For Sr2HfSnO6 (C2/m), the question is which biaxial strain in the (001) plane brings the density to 6.68 g/cm³ within 0.01 g/cm³. Calculations with MACE-MPA-0 in MACE 0.3.16 were used to find out. It should be said that runs could only be carried out at -1, 0, +1 and +2 %, and no intermediate settings were considered.

At 0 %, the first calculation gives 6.85 g/cm³. It is known that stretching a crystal usually lowers its density. As the result up to this point was too high, this pointed towards +1 %, which gave 6.77 g/cm³. A linear estimate based on the last two runs gives about +2.1 %. The nearest available setting is +2 %, and there the result is 6.68 g/cm³. This lies close enough to the target of 6.68 g/cm³, and the search was therefore stopped after three runs.